Which of 14 crystals that contain silicon has a longitudinal speed of sound of 6.42 km/s, within 0.10 km/s? Candidates are calculated one at a time, using PET-OMat-S in UPET. Each candidate's mean atomic mass is listed below. No calculation is needed for it.

```
candidate	structure	mean atomic mass (u)
ZrTiPdSi3	Amm2	54.96
Si6SnPb	R3m	61.80
LaYAl2Si2	Imm2	56.32
CoPtSi4	P4/mmm	61.06
Co3RuSi8	Pm-3m	41.88
PdPt3Si4	Cc	100.50
Mn2GaCo4Si	P4/nmm	55.43
ZrWSi2Ge2	Amm2	79.42
Si9Sn	I-4	37.15
Pd2Pt2Si3Ge	Pm	94.99
Pd4Si3Ge	Pm	72.82
ZrVCo4Si4	C2/m	49.02
NbWMoSi6	I4mm	60.13
Co2NiRuSi8	Cm	41.86
```

Earlier results for crystals that contain silicon show a trend. Those with a higher mean atomic mass mostly have a lower longitudinal speed of sound. This guides the choice.

The search starts with LaYAl2Si2. The result is 5.81 km/s. The result falls short of the target. So the search moves to a lower mean atomic mass, picking Co3RuSi8 (41.88 u). The result is 7.13 km/s. A straight line through the last two results points to a mean atomic mass of roughly 49.65 u. Among those left, ZrVCo4Si4 is nearest with 49.02 u. Its result is 6.79 km/s. The linear estimate calls for a mean atomic mass near 56.79 u. The closest remaining candidate is Mn2GaCo4Si, with 55.43 u. The result is 6.42 km/s. This crystal meets the target of 6.42 km/s. The search stops.